Matching a wanted formation energy within a set of crystals of four elements

Target: a formation energy of -2.09 eV/atom, with a tolerance of 0.09 eV/atom. Candidates: 10 crystals of four elements. Each is calculated in turn with PBE in Quantum ESPRESSO 7.5.

Earlier calculations give the following values of mean nearest-neighbour distance for the candidates:

```
candidate  structure  mean nearest-neighbour distance (Å)
MgCu2SiS4      P-3m1                               2.2079
LaYNi2O6      P4/mmm                               2.0422
K2NbBiO6       Fm-3m                               2.1922
Sr2TaSnO6     P4/mmm                               2.1997
CdSnTeSe      P4/mmm                               3.0193
La2ScTiO6       I4/m                               2.1149
Ti4W2CN        P-3m1                               2.2906
Mg2GeSnO6         R3                               1.9775
SrCa2SbN      P4/mmm                               2.6808
TiWCN         P4/mmm                               2.1469
```

Earlier results for crystals of four elements show that those with a larger mean nearest-neighbour distance mostly have a higher formation energy. We use this to guide the choice.

We start with CdSnTeSe. Its formation energy comes out as -0.36 eV/atom.

The value is above the target. A smaller mean nearest-neighbour distance is therefore sought, and Ti4W2CN (2.2906 Å) is calculated next, giving -0.60 eV/atom.

The last value is too high. A smaller mean nearest-neighbour distance points to Mg2GeSnO6, at 1.9775 Å, which gives -2.07 eV/atom.

This is the crystal we were looking for, so the search ends here.